### Screening crystals of three elements by longitudinal speed of sound

Search among 12 crystals of three elements for a longitudinal speed of sound of 2.87 km/s within 0.20 km/s, calculating one candidate at a time with MACE-MPA-0 in MACE 0.3.16. The volume per atom of each candidate is known from earlier calculations.

\begin{tabular}{lrr}
\hline
candidate & structure & volume per atom (Å³) \\
\hline
MnCrTe2 & Imm2 & 23.4 \\
V5CN4 & R-3m & 8.6 \\
AgAu3Sn4 & Pmma & 23.9 \\
Zr2Si3O10 & Imm2 & 28.1 \\
Mn2NCl & P-4m2 & 15.0 \\
ZrVSi4 & P2 & 14.5 \\
YPdBi & half-Heusler & 25.4 \\
PdPtSe4 & P2\_1/c & 20.1 \\
Lu2Zr2O7 & Fd-3m & 13.0 \\
HfTaO4 & Cmmm & 12.4 \\
Zr5C2O3 & R-3m & 12.7 \\
Ti2AlCu & Pmmm & 15.2 \\
\hline
\end{tabular}

For crystals of three elements, earlier results link a larger volume per atom mostly to a lower longitudinal speed of sound, which guides the next choice.

The first candidate, PdPtSe4, gives 3.69 km/s. To bring the result down, MnCrTe2 was tried, having a larger volume per atom of 23.4 Å³. It gives 3.46 km/s. This is too high, so a crystal with a larger volume per atom is taken next: AgAu3Sn4, whose volume per atom is 23.9 Å³. It gives 2.87 km/s. It is within tolerance, so this is the crystal sought.